Finding the share of Mo replaced by W that gives AlMo3 (Immm) the wanted density

Goal: find the share of Mo replaced by W at which AlMo3 (Immm) has a density of 10.7 g/cm³, give or take 0.3 g/cm³. Method: PET-MAD-S 1.6 in UPET. The settings we could run are 0, 33.3, 66.7 and 100 %. Nothing in between was computed.

At 0 % the result is 8.4 g/cm³. The value from the first run is too low, and that run used the end setting of the range. So the only settings worth trying are on the opposite side. With 33.3 % the result is 10.8 g/cm³.

That meets the target of 10.7 g/cm³ within the tolerance. The search is finished. Interpolated, the setting for exactly 10.7 g/cm³ is about 31.9 %.